Using PET-OMAD-S in UPET, I look for the biaxial strain in the (001) plane at which the mean nearest-neighbour distance of ZrRu (CsCl type) equals 2.775 Å, within 0.003 Å. You can choose among -2.4, -1.2, 0, +1.2 and +2.4 %, since these are the settings at which runs can be done.

I begin with −2.4 %, which yields 2.770 Å. The value so far is too low. Since stretching a crystal usually moves its atoms apart, I know which side to search on, and I try −1.2 % next. It gives 2.783 Å. I have to stop without a setting that fits. −2.4 % and −1.2 % sit next to each other and bracket 2.775 Å, but each result is outside the tolerance. Of the two, −2.4 % comes closest at 2.770 Å. On a straight line between them, the target would be met at about −1.9 %.